**Finding a given substitution energy within tantalum-doped crystals that contain nitrogen**

One at a time, 9 tantalum-doped crystals that contain nitrogen are calculated with PBEsol in VASP until one reaches a substitution energy of 1.4 eV, within 0.1 eV. Earlier calculations provide these changes in volume per atom for the candidates:

| candidate | crystal structure | defect | change in volume (%) |
|---|---|---|---|
| Nb2Cr2CN | P4mm | Ta-doped, cell of 24 atoms | −0.02 |
| Ti2Nb2CN3 | I4/mmm | Ta-doped, cell of 32 atoms | 0.02 |
| Nb2CN | P-3m1 | Ta-doped, +2% biaxial strain in the (0001) plane, cell of 36 atoms | 0.02 |
| NbCrN | P4/nmm | Ta-doped, cell of 24 atoms | 0.00 |
| CaN2 | I4/mmm | Ta-doped, cell of 24 atoms | −0.16 |
| W4MoN5 | P-6m2 | Ta-doped, cell of 40 atoms | 0.30 |
| Hf2CN | C2/m | Ta-doped, cell of 32 atoms | −0.63 |
| Nb4Al2CN | P-3m1 | Ta-doped, cell of 32 atoms | −0.07 |
| Zr3HfN4 | Pm-3m | Ta-doped, cell of 32 atoms | −0.53 |

Among tantalum-doped crystals that contain nitrogen, earlier results link a larger change in volume per atom to a lower substitution energy in most cases. The search uses this.

First calculated is Ta-doped W4MoN5: −2.2 eV.

Since the result lies below the target, Ta-doped Hf2CN comes next, with a smaller change in volume per atom of −0.63 %. Its value is 1.5 eV.

With this result, the crystal sought is found after two runs.